## Locating a chosen mean nearest-neighbour distance within crystals that contain molybdenum

I looked for a crystal among 12 crystals that contain molybdenum with a mean nearest-neighbour distance of 2.256 Å, within 0.020 Å, calculating the mean nearest-neighbour distance for one candidate at a time with HSE12s in the unnamed code. Each candidate's mean atomic mass is known in advance, as shown in the table below.

```
candidate,structure,mean atomic mass (u)
MoSi2,I4/mmm,50.71
Nb2CrMo3,R-3m,87.61
TiTaMo4,Cmmm,102.10
VMo3N4,P-3m1,49.35
VNi4Mo,Pmmm,63.61
InMo3,P4/mmm,100.67
Ni2Mo,Immm,71.11
NbMoAs4,P2/m,81.42
WMo3N4,P-3m1,65.96
MoP2,Cmc2_1,52.63
Mo2C,P-31m,67.97
TiMoSi4,F222,42.69
```

In earlier results for crystals that contain molybdenum, the ones whose mean atomic mass is higher mostly have a mean nearest-neighbour distance that is larger. This trend, which I apply only within crystals that contain molybdenum, guided the choice.

Starting with VNi4Mo, I obtain 2.472 Å. To bring the result down, I turned to VMo3N4, which has a lower mean atomic mass of 49.35 u. Its result is 2.114 Å. Linearly, the last two results suggest a mean atomic mass of roughly 55.01 u. The nearest remaining candidate, MoP2 (52.63 u), gives 2.251 Å. With this result, the crystal meets the target value 2.256 Å, and no further candidates were needed.